Pressure needed for a given volume per atom in MoAsI (Pnma)

Question: at which pressure does the volume per atom of MoAsI (Pnma) reach 21.66 Å³, within 0.10 Å³? Calculations with LDA in CP2K answer it. Only the settings 0, 2, 4 and 6 GPa are available for runs.

The first run, at 0 GPa, gives 21.96 Å³. So far the value is too high, and pressure lowers the volume per atom. Hence the next run uses 4 GPa. Result: 20.72 Å³.

The runs at 0 GPa and 4 GPa bracket the target. A run at 2 GPa, between them, gives 21.25 Å³. The target 21.66 Å³ lies between the results of the neighbouring settings 0 GPa and 2 GPa, yet both miss the tolerance. Closest: 0 GPa, giving 21.96 Å³. Linear interpolation puts the target at about 0.8 GPa.